**Screening crystals of space group I4/mmm that contain copper by maximum atomic spin moment**

Among 8 crystals of space group I4/mmm that contain copper, which one reaches a maximum atomic spin moment of 1.66 μB, within 0.05 μB? Calculations with PBE in Quantum ESPRESSO go through them one at a time.

The table below shows each candidate's mean nearest-neighbour distance, as found in earlier calculations.

| candidate | mean nearest-neighbour distance (Å) |
|---|---|
| Co3Cu | 2.5061 |
| CoNi2Cu2 | 2.4787 |
| Co4Cu3Ag | 2.5118 |
| Co2Cu | 2.4482 |
| MnNi4Cu3 | 2.5194 |
| Ni3Cu | 2.5017 |
| Ba2Tl2CuO6 | 2.1447 |
| Al2Co2Cu | 2.4920 |

For crystals of space group I4/mmm that contain copper, earlier data suggest the mean nearest-neighbour distance and the maximum atomic spin moment mostly rise together: a larger mean nearest-neighbour distance usually means a larger maximum atomic spin moment. This steers the search. First up is MnNi4Cu3, which gives 3.26 μB. That is too high, so a crystal with a smaller mean nearest-neighbour distance is next: Co2Cu, whose mean nearest-neighbour distance is 2.4482 Å. It gives 1.67 μB. This crystal fits the target, and the search ends here.